Crystals of space group P3m1 that contain nitrogen: picking one by its band gap

We have 12 crystals of space group P3m1 that contain nitrogen and want one whose band gap is 3.15 eV, give or take 0.20 eV. We calculate the band gap for one candidate after another with PBE in the unnamed code. Earlier calculations already give the volume per atom of each candidate, so we list them here.

```
candidate   volume per atom (Å³)
ScAl3N4                     11.1
Al7BN8                      10.0
ScAlN2                      11.5
YAl2N3                      13.1
ScAl7N8                     11.1
AlGa5N6                     11.6
GaIn3Sb2N2                  21.6
AlGa3N2                     14.0
TaZnAl2N4                   11.9
AlRuN                       12.1
LuAl3N4                     11.7
AlGa2N3                     11.4
```

Among crystals of space group P3m1 that contain nitrogen, a larger volume per atom mostly goes with a smaller band gap, judging by earlier results. That guides our choice here.

Our first calculation, for LuAl3N4, gives a band gap of 2.87 eV.

That is too low, so we pick a crystal with a smaller volume per atom: ScAl7N8, at 11.1 Å³, which gives 3.87 eV.

The result is above the target, so we go for a larger volume per atom. With ScAlN2, at 11.5 Å³, we get 3.03 eV.

So this is the crystal we are looking for, and we stop after three runs.